Finding the share of P replaced by Sb at which InP (zinc blende) reaches a target maximum zone-centre vibration frequency

At which share of P replaced by Sb the maximum zone-centre vibration frequency of InP (zinc blende) comes to 174.45 cm⁻¹, within 7.00 cm⁻¹, is settled here by calculations with PET-OMAD-S in UPET. Within this work, runs are possible at 0, 25, 50, 75 and 100 % and at no other settings.

A first run is made at 25 % and gives 297.37 cm⁻¹. Since the value is too high and one run alone cannot show the direction, a second run follows at 0 %, giving 324.03 cm⁻¹. Moving away from the target means the other side must be tried, so a run is made at 50 %, which yields 285.67 cm⁻¹. The direction was right but the step too small, so the run continues further at 75 %, which yields 277.34 cm⁻¹. Although the last step moved toward the target, it fell short, and 100 % is tried next, giving 175.31 cm⁻¹. With this value inside the tolerance, the search is complete after five runs.

In the table below, the runs described above appear in the order in which they were carried out.

| share replaced (%) | max. vibration at Γ (cm⁻¹) |
|---|---|
| 25 | 297.37 |
| 0 | 324.03 |
| 50 | 285.67 |
| 75 | 277.34 |
| 100 | 175.31 |